## Finding the right biaxial strain in its plane for the film height of OsReO6 (single layer)

We looked for the biaxial strain in its plane that brings the film height of OsReO6 (single layer) to 6.262 Å, with a tolerance of 0.008 Å, using PET-OMat-S in UPET 0.3.1. Our choice was restricted to the settings we could actually run, which were 0, +0.8, +1.6 and +3.2 %.

The run at 0 % comes out at 6.303 Å. The value from the first run, at the extreme setting, was too high. With only one direction left to go, we moved on to +0.8 %. This run gave 6.259 Å. This meets the target of 6.262 Å within the tolerance, which ends the search. Interpolated from our runs, the setting for exactly 6.262 Å is about +0.745 %.